Which of 12 crystals that contain oxygen has an effective electron mass of 0.18 mₑ, within 0.04 mₑ? The effective electron mass is calculated with BLYP in SIESTA 5.4.2, one candidate at a time. The crystal structures were relaxed beforehand with r2SCAN, a different method from the one used for the values here. Values of the minimum direct gap for all candidates, known from earlier calculations, are given here.

| candidate | structure | minimum direct gap (eV) |
|---|---|---|
| ZrHfSi2O8 | Imm2 | 3.03 |
| SnPbO3 | cubic perovskite | 2.11 |
| Ca2GeO4 | Pbam | 3.02 |
| Ca2PbO4 | Pbam | 1.80 |
| MgZnCdO3 | P2_1/m | 1.34 |
| HfPbO3 | cubic perovskite | 2.58 |
| Ba3TiSn2O9 | P4/mmm | 1.48 |
| PbZrO3 | cubic perovskite | 2.54 |
| Zr2TiGeO8 | Cm | 3.53 |
| HfSi2SnO8 | Imm2 | 2.91 |
| SiGeO4 | P-3m1 | 3.71 |
| BaHfSi3O9 | P-6c2 | 5.13 |

Earlier data on crystals that contain oxygen show a tendency that helps here. Those with a larger minimum direct gap mostly also have a larger effective electron mass, and the next candidate is chosen accordingly. For Ca2PbO4, the first candidate, the calculated effective electron mass is 0.39 mₑ. Because this is too high, we try MgZnCdO3, which has a smaller minimum direct gap (1.34 eV), and obtain 0.21 mₑ. This is close enough to 0.18 mₑ, so this crystal is the answer to the search.